Search over biaxial strain in the (001) plane for a target maximum zone-centre phonon frequency without LO shift of Th2SbN2 (I4/mmm)

Calculations with CHGNet 0.3.0, performed in the chgnet package, were used to establish at which biaxial strain in the (001) plane the maximum zone-centre phonon frequency without LO shift of Th2SbN2 (I4/mmm) came to 423 cm⁻¹ within a tolerance of 2 cm⁻¹. No settings other than -3, -2, -1 and 0 % could be used for the runs.

The initial setting was 0 %, for which 471 cm⁻¹ was obtained. Because the opening run sat at an extreme of the range and its result exceeded the target, the search continued from the one side left open. Setting -1 % was tried next and yielded 444 cm⁻¹. The last two results, joined by a straight line, pointed to roughly -1.8 %. Since -2 % was the nearest available setting, the run was made there, giving 442 cm⁻¹. Since the last step had not gone far enough, the next run was made beyond it, at -3 %, yielding 422 cm⁻¹. This value satisfied the tolerance set for the target, and the search finished after four runs in total.